### Screening crystals that contain zinc for a desired elastic constant C12

The question considered here is which of 11 crystals that contain zinc reaches an elastic constant C12 of 123.92 GPa to within 2.00 GPa. Calculations in LAMMPS 22 Jul 2025 with rigid-ion Morse address it, candidate by candidate.

Previous calculations have established the mean nearest-neighbour distance of each candidate. The table below presents these values.

| candidate | structure | mean nearest-neighbour distance (Å) |
|---|---|---|
| Mg3ZnSn2O8 | R-3m | 1.9720 |
| Mg3ZnSi2Sn2O12 | R3 | 1.8953 |
| CaZn2O3 | I4/mmm | 2.0812 |
| ZrZnO3 | R-3 | 2.0658 |
| Mg4ZnO5 | R-3m | 2.1107 |
| CaZn5O6 | P-4m2 | 1.9948 |
| Mg4ZnO5 | I4/mmm | 2.1019 |
| ZnO | wurtzite | 1.9616 |
| Ca4ZnO5 | I4/mmm | 2.2681 |
| Ti2MnZnO6 | R3 | 1.9362 |
| CaZn5O6 | P31m | 1.9755 |

Earlier results for crystals that contain zinc show that those with a larger mean nearest-neighbour distance mostly have a lower elastic constant C12. This tendency guides the choice of candidates here.

1. For Mg3ZnSi2Sn2O12, the first crystal considered, the elastic constant C12 comes out as 138.98 GPa.
2. The result is above the target, which points to a crystal with a larger mean nearest-neighbour distance. For CaZn5O6 (P31m), with a mean nearest-neighbour distance of 1.9755 Å, the value obtained is 125.20 GPa.

With this result, the crystal sought has been found, the target of 123.92 GPa having been met after two runs.